Which of 9 sheets that contain calcium has an electron affinity of 4.24 eV, within 0.02 eV? We calculate the electron affinity one candidate at a time with PBE in GPAW 26.7.0. Earlier calculations give the band gap of each candidate, as the following table lists.

```
candidate,band gap (eV)
SrCaCd2Br8,3.250
Sr3CaCd4Br16,3.213
CaCdBr4,3.318
CaHgCl4,2.692
Ca2ZnCl6,4.254
CaO,2.501
CaBiS2F,0.870
CaCdCl4,4.055
CaZnCl4,4.098
```

Earlier results on sheets that contain calcium guide the search. In that group, crystals whose band gap is larger mostly have a smaller electron affinity.

First we compute CaO and find an electron affinity of 1.32 eV. Too low, so we turn to a smaller band gap and pick CaBiS2F (0.870 eV). The result is 4.24 eV. That matches the target 4.24 eV within the tolerance, and the search stops at this crystal after two runs.